At which strain along [010] under uniaxial stress does the minimum direct gap of YAl2N3 (Cmc2_1) reach 2.316 eV, within 0.005 eV? This is answered with PBEsol calculations in VASP 6.6.1. Runs are available only at -2, -1, 0, +1 and +2 %.

At 0 % the result is 2.369 eV. Since the value is too high and a single run gives no direction, the next run is at +2 %. Result: 2.313 eV. The result lies within tolerance. Total: two runs.